For TaW3Mo2 (Amm2), the mean nearest-neighbour distance depends on the shear strain between [100] and [001]. The aim is to find the setting that gives 2.7087 Å within a tolerance of 0.0060 Å, and EAM calculations in LAMMPS 22 Jul 2025 are used for this. The settings at which a calculation may be performed are restricted to 0, +2.25, +4.5 and +6.75 %.

The search is begun at +6.75 %, where 2.6610 Å is found.

A result that is too low was obtained at the extreme setting used first. Hence only the settings on the remaining side need be considered. With +4.5 %, the value 2.6902 Å is found.

From a linear estimate based on the last two results, the target should be reached near +3.1 %. The run is therefore made at +2.25 %, the closest setting available, and 2.7188 Å is obtained.

No setting meets the tolerance. The neighbouring settings +2.25 % and +4.5 % give results on either side of 2.7087 Å, and the nearer of them, from +2.25 %, is 2.7188 Å. Linear interpolation between the two places the target at about +3.0 %.